### Setting biaxial strain in the (001) plane so that CsSnBrCl2 (P4/mmm) has the wanted band gap

Question: at which biaxial strain in the (001) plane does the band gap of CsSnBrCl2 (P4/mmm) reach 0.83 eV, within 0.02 eV? Answered with PBEsol+D3(BJ) calculations in GPAW. The calculations used structures previously relaxed with r2SCAN. Runs are limited to 0, +1, +2 and +3 %.

First run at +1 %: 0.56 eV.

Below target. To find the direction, a second run at +2 %: 0.70 eV.

From a linear estimate, the target lies at about +2.9 %. Running the nearest setting, +3 %: 0.82 eV.

That is near enough to 0.83 eV, so the search ends after three runs.